Task: find the pressure at which NaSbF6 (Fm-3m) has a density of 3.16 g/cm³ (tolerance 0.03 g/cm³). Method: PBEsol, in VASP. Given: calculations can be carried out at 0, 2.5, 5 and 10 GPa and at no intermediate or further setting.

First result, at 0 GPa, is 2.92 g/cm³. Result so far: too low. Known relation: pressure raises the density. Next setting accordingly: 5 GPa. Value: 3.33 g/cm³. The linear estimate is about 2.9 GPa, and the nearest setting available is 2.5 GPa. It gives 3.16 g/cm³. The target is 3.16 g/cm³, and this result is within the tolerance. Total: three runs.